This search looks for the pressure that gives LaAlGe (I4_1md) a volume per atom of 22.663 Å³, with a tolerance of 0.020 Å³. All runs use PBEsol in VASP. The available settings are limited to 0, 0.5, 1 and 1.5 GPa.

At 0 GPa, the first result is 22.796 Å³.

So far the value was too high. The next setting, 0.5 GPa, lies on the side indicated by the fact that pressure lowers the volume per atom. Its result was 22.650 Å³.

The target of 22.663 Å³ is met within the tolerance, and the search is complete.